# Finding a wanted shear modulus among crystals of space group Cmmm that contain palladium

Which of 12 crystals of space group Cmmm that contain palladium has a shear modulus of 30 GPa, within 1 GPa? We calculate the shear modulus one candidate at a time with EAM in LAMMPS. From earlier calculations we already know the mean nearest-neighbour distance of each candidate:

```
candidate  mean nearest-neighbour distance (Å)
FeCoPd2                                  2.642
Fe7PdPt8                                 2.604
Co2NiPd                                  2.582
Ni9PdPt2                                 2.525
AgPd3                                    2.772
Fe9Pd2Pt                                 2.577
Au7Pd                                    2.853
Fe4Co3Pd                                 2.466
Ni5Pd2Pt                                 2.564
CoNiPd2                                  2.637
Co3Ni2Pd5                                2.636
Co2PdPt                                  2.620
```

Earlier results give us a hint for crystals of space group Cmmm that contain palladium. Those whose mean nearest-neighbour distance is larger mostly have a shear modulus that is lower, so we pick candidates with that in mind.

Our first calculation is for Fe4Co3Pd, and it gives a shear modulus of 66 GPa. We need to come down, so we try a larger mean nearest-neighbour distance: AgPd3 at 2.772 Å, which gives 43 GPa. That is too high, so the next candidate should have a larger mean nearest-neighbour distance: Au7Pd, with 2.853 Å. It gives 30 GPa. That meets the target of 30 GPa, and this crystal is the one we were after.